The question is which of the 11 crystals that contain sulfur reaches a band gap of 1.8 eV within 0.1 eV. Each candidate gets its own calculation with LDA in FLEUR MaX-R8.1. Known beforehand is the mean atomic mass of every candidate:

| candidate | structure | mean atomic mass (u) |
|---|---|---|
| Sn3SeS2 | P-3m1 | 83.20 |
| Hg6TeSe3S2 | P3m1 | 136.01 |
| La2SO2 | P-3m1 | 68.38 |
| Y2SO2 | P-3m1 | 48.37 |
| Sn5Te2S3 | I4/mmm | 94.49 |
| Zn3TeS2 | P3m1 | 64.64 |
| Bi2SbS3 | P-3m1 | 105.98 |
| NaAg3S2 | Fd-3m | 68.45 |
| K2PtSeS | Pmmm | 76.86 |
| CeSO | half-Heusler | 62.73 |
| SnPbTeS | R3m | 121.39 |

In crystals that contain sulfur, mean atomic mass and band gap mostly move in opposite directions, according to earlier results. So a higher mean atomic mass points to a smaller band gap. This guides the choice. The first candidate is Sn5Te2S3. Its band gap comes out at 0.0 eV. Since this falls short of the target, the search moves to a lower mean atomic mass. Y2SO2 has 48.37 u and gives 2.8 eV. A straight line through the last two results reaches the target at a mean atomic mass near 64.84 u. The closest candidate still left is Zn3TeS2 (64.64 u), which gives 0.2 eV. By a straight line through the last two results, the target lies near a mean atomic mass of 54.63 u. CeSO comes closest among the rest (62.73 u) and gives 1.2 eV. The expected range for the mean atomic mass is 48.37 u to 62.73 u. It follows from the results so far and the rule that guided the search. No untried candidate lies inside it. The closest result was CeSO's, at 1.2 eV. The search ends here.